# Finding the biaxial strain in the (100) plane at which YScInN3 (I4mm) has a given mean nearest-neighbour distance

The task is to find the biaxial strain in the (100) plane at which YScInN3 (I4mm) has a mean nearest-neighbour distance of 2.267 Å. A deviation of 0.002 Å is allowed. Each run is a calculation with PBE, done in VASP. Only the following settings can be computed: -3, -2, -1 and 0 %.

The first setting is 0 %. The value there is 2.279 Å. We have a value that is too high. It is known that stretching a crystal usually moves its atoms apart. This points to -1 % as the next setting. That run gives 2.268 Å. The target of 2.267 Å is reached within the tolerance. The search ends after two runs.